For GaAlAs2 (P3m1), we vary the share of Ga replaced by B until the band gap matches 0.578 eV to within 0.030 eV, calculated with PBE+D3(BJ) in Quantum ESPRESSO 7.5. All structures had been relaxed with PBEsol prior to these calculations. Only the settings 0, 33.3, 66.7 and 100 % are admissible for the calculations.

The first run, at 33.3 %, gives 0.663 eV.
This is too high, and one run does not show which direction lowers it. A second run at 66.7 % gives 0.577 eV.
The search is complete after two runs, since this value matches the target within the tolerance.
Between the runs, the exact value of 0.578 eV corresponds to about 66.3 %.